We look for a crystal among 11 crystals that contain oxygen whose Debye temperature is 347.3 K, to within 20.0 K. Each candidate is calculated in turn with PBEsol, using VASP.

For all candidates, the mean atomic mass is known in advance. The values are as follows.

\begin{tabular}{lr}
\hline
candidate & mean atomic mass (u) \\
\hline
Ca2PdO3 (Immm) & 39 \\
ZrGe2SnO8 (C222) & 40 \\
Sr3SiO (Pm-3m) & 61 \\
YScAlInO6 (R3) & 37 \\
Ca2WMoO8 (I-4) & 41 \\
Mg3ZnO4 (Cmmm) & 25 \\
BaNaZr2O6 (P4/mmm) & 44 \\
SrCaSn2O6 (Fm-3m) & 46 \\
Zn4SO3 (P-43m) & 43 \\
NaCdO2 (P4/mmm) & 42 \\
MgSiO3 (R-3) & 20 \\
\hline
\end{tabular}

In earlier results for crystals that contain oxygen, crystals with a higher mean atomic mass were mostly found to have a lower Debye temperature. This is taken into account when selecting the next candidate. Starting with Ca2PdO3, we obtain a Debye temperature of 510.0 K. Since the value is too high, the next candidate is SrCaSn2O6, with a higher mean atomic mass of 46 u. Its result is 553.3 K. Against expectation, the result for SrCaSn2O6 is further off. The mean atomic mass is only a rough guide, and the search proceeds. Since the value is too high, the next candidate is Sr3SiO, with a higher mean atomic mass of 61 u. Its result is 356.6 K. Since this is within the tolerance of the target, no further crystals need to be examined.